The aim is to find the biaxial strain in the (001) plane at which the strain normal to the plane of GeC7 (P-43m) reaches 0.3 %, within 0.1 %. Calculations with GFN1-xTB in tblite answer this. Runs could be carried out at -1, -0.5, +0.5 and +1 % and at no other setting.

Starting at −1 %, the calculation returns 0.7 %. It is known that a crystal that is stretched in a plane usually gets thinner across it. With the current value too high, this fixes the side on which the next setting lies. The run at +0.5 % gave −0.3 %. Following a straight line through the two latest results, the target should lie near −0.40 %. The run is made at −0.5 % and yields 0.3 %. The result meets the target of 0.3 % within the tolerance. No further run is needed, and the search ends after three runs.

The table below lists every run described above, in the order in which it was made.

\begin{tabular}{lr}
\hline
strain (\%) & normal strain (\%) \\
\hline
-1 & 0.7 \\
0.5 & -0.3 \\
-0.5 & 0.3 \\
\hline
\end{tabular}